To find the biaxial strain in the (0001) plane giving SiC (P-6m2) a mean nearest-neighbour distance of 1.7873 Å (tolerance 0.0030 Å), a series of rev-vdW-DF2 calculations was carried out in VASP. Runs can be carried out at 0, +1.2, +2.4 and +3.6 %, and nowhere in between.

The search begins at +2.4 %, which gives 1.8311 Å.

At this stage the result is too high. It is known that stretching a crystal usually moves its atoms apart, so the search moved to 0 %, which gave 1.7882 Å. That is close enough to the target of 1.7873 Å, and the search stops after two runs.